The task is to find the pressure at which Ta (bcc) has a Fermi velocity of 6.27 ×10⁵ m/s. A deviation of 0.01 ×10⁵ m/s is allowed. Each run uses PBEsol in the unnamed plane-wave code. Only a fixed set of settings is available. These are 0, 1.5, 3 and 4.5 GPa.

The first setting tried is 1.5 GPa. It yields 6.17 ×10⁵ m/s. This value is too low. One run does not show which way to go. So we make a second run at 0 GPa. It gives 6.12 ×10⁵ m/s. The last two runs give a linear estimate of about 4.5 GPa. The nearest available setting is 4.5 GPa. There we get 6.28 ×10⁵ m/s. The tolerance is met. The search took three runs in total.